Strain along [100] under uniaxial stress as a means to set the volume per atom of Co3C (Pnma)

The question is at which strain along [100] under uniaxial stress the volume per atom of Co3C (Pnma) reaches 8.71 Å³, within 0.01 Å³. Calculations with PBEsol in VASP answer it. Values can be obtained at -3.6, -2.4, -1.2 and 0 %, but not in between.

The first run, at 0 %, gives 8.75 Å³. The result so far is too high. Since stretching a crystal usually gives it more volume, the next setting is −2.4 %. It gives 8.68 Å³. By a linear estimate from the last two runs, the target lies at about −1.4 %. The next run is at −1.2 %, the closest setting. It gives 8.72 Å³. This lies close enough to the target of 8.71 Å³. The search stops after three runs.